# The minimum direct gap of crystals of three elements and the search for a prescribed value

A minimum direct gap of 4.819 eV, within 0.100 eV, is to be found among 12 crystals of three elements. Calculations with r2SCANh in the unnamed code are carried out for one candidate at a time. The structures used here had previously been relaxed with PBEsol. Values of the mean atomic mass, known beforehand for every candidate, are collected in the following table.

\begin{tabular}{lrr}
\hline
candidate & structure & mean atomic mass (u) \\
\hline
MgZn3O4 & Cm & 35.6 \\
MgCd3O4 & P3m1 & 53.2 \\
Mg3Zn2O5 & I4/mmm & 28.4 \\
SnSiO4 & Cmmm & 35.1 \\
InCuO2 & R-3m & 52.6 \\
ScPtSb & half-Heusler & 120.6 \\
Pb3Te2S & I4/mmm & 151.5 \\
GaInO3 & R3 & 46.5 \\
MgCdTe2 & R3m & 98.0 \\
ScGaO3 & R3 & 32.5 \\
Zr2Pb3S7 & I4/mmm & 85.7 \\
HfCdO3 & R3c & 67.8 \\
\hline
\end{tabular}

For crystals of three elements, a higher mean atomic mass has mostly been found to go with a smaller minimum direct gap in earlier results, and the choice of the next candidate is guided accordingly.

For the first candidate, ScPtSb, the calculation gives 1.650 eV.

To raise the result, a crystal with a lower mean atomic mass is required, and SnSiO4, with 35.1 u, is selected. It gives 3.817 eV.

Since the value falls short of the target, a candidate with a lower mean atomic mass is chosen, namely Mg3Zn2O5 (28.4 u). The calculation yields 4.785 eV.

The result lies within the tolerance of the target, so this is the crystal that was looked for, and the search is concluded after three runs.